For Zn2SeS (P3m1), we are looking for the thickness of a film with (11-20) faces that gives a minimum direct gap of 2.33 eV within 0.04 eV. Each run is a PBE calculation in GPAW. We can carry out the calculations at 3.9, 5.9, 7.9 and 9.9 Å, and at no other settings.

First up is the run at 9.9 Å, which gives 2.13 eV.

A value that is too low from the very end of the range narrows things down to one side. Our next run therefore used 7.9 Å, and it returned 2.33 eV. That is within the tolerance, so the search ends here after two runs.